## Finding the biaxial strain in its plane that gives ZrTiS6 (single layer) a target band gap

We search for the biaxial strain in its plane at which the band gap of ZrTiS6 (single layer) reaches 1.615 eV within 0.010 eV, computing each run with HSE06 in Quantum ESPRESSO. A relaxation with PBEsol precedes these calculations and fixes the structures. We restrict the calculations to the settings 0, +1.5, +3 and +4.5 %, since the setup admits no others.

At +4.5 %, the first calculation yields 1.698 eV. The first run uses the outermost setting and returns a value that is too high, so every remaining candidate lies on one side of it. The next run uses +3 % and gives 1.642 eV. The last step goes the right way but not far enough, so we continue to +1.5 %. It gives 1.583 eV. The search ends without a match. Settings +1.5 % and +3 % sit next to each other and their results enclose 1.615 eV, yet both miss the tolerance. The nearer one is +3 % at 1.642 eV. Interpolating linearly between them gives roughly +2.3 %.